We search 16 crystals that contain indium for a minimum direct gap of 0.96 eV, with a tolerance of 0.07 eV, calculating one candidate at a time with PBE in FLEUR. The crystal structures had been relaxed with PBEsol before these calculations were carried out.

For every candidate, the mean atomic mass is already known and is given in the following table.

| candidate | structure | mean atomic mass (u) |
|---|---|---|
| NaInCl4 | R-3m | 46.60 |
| YInN2 | R-3m | 57.94 |
| AlGaInAs3 | Imm2 | 72.72 |
| AlInP2 | P3m1 | 50.94 |
| InOF | Fddd | 49.94 |
| ZnIn2O4 | spinel | 51.29 |
| ScAl2InN4 | R3m | 33.72 |
| AlIn2AsP2 | P3m1 | 65.58 |
| InSbTe3 | Cm | 123.88 |
| ScGa2InO6 | R3 | 39.52 |
| AlGaInN3 | Imm2 | 42.26 |
| AlIn2N3 | Imm2 | 49.77 |
| In2O3 | Pbcn | 55.53 |
| Al2GaInN4 | P4/mmm | 36.82 |
| Al2InAsP2 | I-4m2 | 50.94 |
| In3Br2Cl | P-6m2 | 89.95 |

Previous work on crystals that contain indium shows that a higher mean atomic mass mostly comes with a smaller minimum direct gap, which gives us a sensible order in which to try the candidates.

Our first candidate, AlInP2, gives 1.64 eV. To bring the value down, we pick a crystal with a higher mean atomic mass: AlGaInAs3, at 72.72 u. This gives 0.52 eV. A linear estimate from the last two results suggests a mean atomic mass of about 64.16 u. Among those left, AlIn2AsP2 is nearest, with 65.58 u. Its result is 0.70 eV. The last two results, joined by a straight line, point to a mean atomic mass near 55.27 u. We therefore try In2O3 (55.53 u), the nearest remaining candidate, and obtain 0.99 eV. This is the crystal we were looking for, so the search stops here.